The task is to find, among 10 films that contain silicon, a crystal with an ionisation energy of 5.04 eV to within 0.10 eV. Each candidate is calculated in turn with r2SCAN in the unnamed plane-wave code. All structures had previously been relaxed with PBEsol, a different method from the one used for the properties.

The table below gives the band gap of each candidate, taken from earlier calculations.

```
candidate        crystal structure                     film  band gap (eV)
Si2Ge4Sn3C(100)               Imm2                    4.0 Å           0.52
HfSiC2(11-20)                    –  10 Å, Hf at the surface           1.03
Si2GeC(100)                 Pmn2_1                    6.8 Å           0.48
Si9C(11-20)                    R3m                    3.7 Å           0.77
TaSi3C4(11-20)                P3m1                    6.3 Å           0.69
SiO2(010)                   Pna2_1                    7.0 Å           4.24
Si5Ge3C2(010)                   Cm                    3.5 Å           0.72
HfSiO4(100)                 Pmn2_1                    6.0 Å           4.58
Si2Ge3Sn(11-20)               P3m1          6.1 Å, H-capped           1.71
SiGe2Pb(11-20)                P3m1                   10.4 Å           0.36
```

The choice of candidates was guided by earlier results for films that contain silicon, in which a larger band gap mostly came with a higher ionisation energy. For the first candidate, SiGe2Pb(11-20), the calculation gives 4.80 eV. The result is below the target, so TaSi3C4(11-20), with a larger band gap of 0.69 eV, is calculated next and gives 4.66 eV. The result for TaSi3C4(11-20) runs against the rule of thumb and away from the target, indicating that the band gap does not fully determine it. The search proceeds. Since the result lies below the target, we turn to a crystal with a larger band gap, namely Si9C(11-20) (0.77 eV), which yields 5.34 eV. The result is above the target, so Si5Ge3C2(010), with a smaller band gap of 0.72 eV, is calculated next and gives 5.13 eV. Since this result lies within the tolerance, the crystal is the one sought, and no further candidates were needed.